Which of 10 crystals of space group Cm has a volume per atom of 20.96 Å³, within 0.70 Å³? Calculations in CP2K with LDA answer this, one candidate after another. We know the mean atomic mass of each candidate in advance. The table shows these values.

| candidate | mean atomic mass (u) |
|---|---|
| Si5Ge7 | 54.1 |
| Si7Sn | 39.4 |
| ScSb3Te5Se | 112.7 |
| VMoH | 49.3 |
| Mg2ZnCdTe4 | 92.1 |
| AlIn4As3P2 | 77.3 |
| MoTeSe | 100.8 |
| Si5PbC6 | 35.0 |
| ScGaInN3 | 45.3 |
| Bi2Sb2Te3S3 | 114.0 |

Within crystals of space group Cm, crystals with a higher mean atomic mass mostly show a larger volume per atom. This comes from earlier results. It guides which candidate we try.

Mg2ZnCdTe4 is the first candidate. It gives a volume per atom of 31.69 Å³.

This result is too high. A crystal with a lower mean atomic mass is tried next. That is ScGaInN3, with a mean atomic mass of 45.3 u. It gives 13.37 Å³.

The value lies below the target. So the next candidate should have a higher mean atomic mass. We take AlIn4As3P2, whose mean atomic mass is 77.3 u. The result is 25.34 Å³.

This is above the target. A lower mean atomic mass should help. Si5Ge7 has a mean atomic mass of 54.1 u, and its result is 20.79 Å³.

The value meets the target of 20.96 Å³. The search ends with this crystal.